Finding the share of Nb replaced by W that sets the shear modulus of Nb (bcc)

We look for the share of Nb replaced by W at which Nb (bcc) has a shear modulus of 142 GPa, within 5 GPa. The runs use PBEsol in VASP 6.6.1. The available settings are 25, 50, 75 and 100 %. No other settings can be run.

At 100 %, the first run gives 157 GPa. After a first run at the end of the range that came out too high, only one direction is left. 75 % gives 131 GPa. We found no setting within the tolerance. The target of 142 GPa lies between the values for 75 % and 100 %. Of these, 75 % is closer, at 131 GPa. Interpolating between the two gives roughly 86 %.